The lattice parameter c of Zr3TiO8 (I4/mmm) depends on the pressure. We look for the setting that gives 9.9905 Å, within 0.0040 Å. Each run uses r2SCAN in the unnamed plane-wave code. The runs exist for 0, 2, 4 and 6 GPa, and for no other settings.

We begin with 6 GPa. This gives 9.9649 Å.

Our current result is too low. Because pressure usually shortens the lattice parameters, we choose 4 GPa next. That run gives 9.9888 Å. The result is within the tolerance, so no further run is needed.